The density of Nb2WMoSe8 (Pmm2) is to be brought to 7.15 g/cm³, within 0.01 g/cm³. The required strain along [100] under uniaxial stress is found by runs with rev-vdW-DF2, done in VASP. Only the settings 0, +0.75, +1.5 and +2.25 % are available for runs.

The search is started at +2.25 %. The result is 7.06 g/cm³. The present value is too low. The side to search is set by a known relation: stretching a crystal usually lowers its density. Accordingly +0.75 % is used. It yields 7.12 g/cm³. By a linear estimate, about 0.00 % is needed. This is rounded to 0 %. There, 7.15 g/cm³ is obtained. With this, the tolerance is met after three runs. No further runs are made.